To identify which of 12 crystals that contain tungsten has a mean nearest-neighbour distance of 1.97 Å within 0.03 Å, we calculate the candidates one at a time with PW91 in GPAW. Each candidate's mean atomic mass, known in advance, appears in the table below.

```
candidate	structure	mean atomic mass (u)
WMo3	Fm-3m	117.9
NbW2C3	P-6m2	82.8
W3Mo	Fm-3m	161.9
AlNi2W	Heusler	82.1
Mn2AlW	Heusler	80.2
HfWC2	P4/mmm	96.6
WMo	CsCl type	139.9
InW	CsCl type	149.3
WN2	P6_3/mmc	70.6
NbWMo	P3m1	124.2
NbW2C3	P6_3/mmc	82.8
Li2ZrWO6	R3	38.5
```

Among crystals that contain tungsten, a higher mean atomic mass mostly goes with a larger mean nearest-neighbour distance in earlier results. We use this trend to choose the next candidate.

We start with Mn2AlW, whose mean nearest-neighbour distance comes out at 2.55 Å.

The value exceeds the target, and we choose Li2ZrWO6, whose mean atomic mass is lower at 38.5 u. It gives 1.96 Å.

This crystal therefore matches the target of 1.97 Å, and the search stops after two runs.